# Screening crystals of space group Cm by minimum direct gap

The question was which of 9 crystals of space group Cm has a minimum direct gap of 4.617 eV, within 0.100 eV. The minimum direct gap had to be calculated with r2SCAN in VASP for one candidate at a time. As a starting point, here are the formation energies of the candidates from earlier calculations.

\begin{tabular}{lr}
\hline
candidate & formation energy (eV/atom) \\
\hline
Lu2ScNbO7 & -3.5712 \\
LaAl2Bi5O12 & -2.0966 \\
Cd6TeSe5 & -0.7130 \\
CaZrO3 & -3.5272 \\
Cd6HgTe6Se & -0.5312 \\
Ga5As4P & -0.4666 \\
Ta3SbN4O4 & -1.7236 \\
Al4InSb5 & -0.2515 \\
Si2Sn2SO7 & -1.9622 \\
\hline
\end{tabular}

Among crystals of space group Cm, a higher formation energy has mostly gone together with a smaller minimum direct gap in earlier results, and this guided the search.

Starting with LaAl2Bi5O12, I obtained a minimum direct gap of 3.164 eV. This value is too low. A lower formation energy was called for, so I chose CaZrO3, at -3.5272 eV/atom, which gave 3.624 eV. As the value was too low, I moved to Lu2ScNbO7, whose formation energy of -3.5712 eV/atom is lower. It gave 4.608 eV. The search can stop here, as this crystal matches the target value, 4.617 eV.